Finding the strain along [11-20] under uniaxial stress at which GaInAsP (R3m) reaches a target uniaxial stress

To find the strain along [11-20] under uniaxial stress that brings the uniaxial stress of GaInAsP (R3m) to 0.66 GPa (tolerance 0.10 GPa), we ran a series of PBE calculations in VASP. Only the settings -1.5, -0.75, +0.75 and +1.5 % are accessible in the present set of runs.

At +1.5 %, the initial calculation yields 1.31 GPa. At this stage the result was too high. It is known that more stretching needs more tensile stress, so +0.75 % was chosen next, giving 0.67 GPa. No further settings were tried, as this value falls within the tolerance. The search thus required two runs.